## On the choice of share of Ca replaced by Ge for a specified band gap in CaSnO2 (P4mm)

Calculations with HSE06@PBE, carried out in GPAW 26.7.0, are used to find the share of Ca replaced by Ge at which CaSnO2 (P4mm) has a band gap of 2.40 eV, to within 0.02 eV. The geometries on which these values rest were obtained by relaxation with PBEsol. At settings other than 0, 33.3, 66.7 and 100 %, no runs could be done.

A first run is made at 33.3 %. It gives 2.35 eV. As the value is too low and its dependence on the setting is not yet known, a second calculation is performed at 66.7 %. It yields 1.88 eV. The step was in the wrong direction. Going to the opposite side, at 0 %, gives 2.43 eV. Between the adjacent settings 0 % and 33.3 % the result passes the target of 2.40 eV without either value lying within the tolerance. The nearest result is that of 0 %, 2.43 eV. Interpolating linearly, the target would be reached at about 12 %.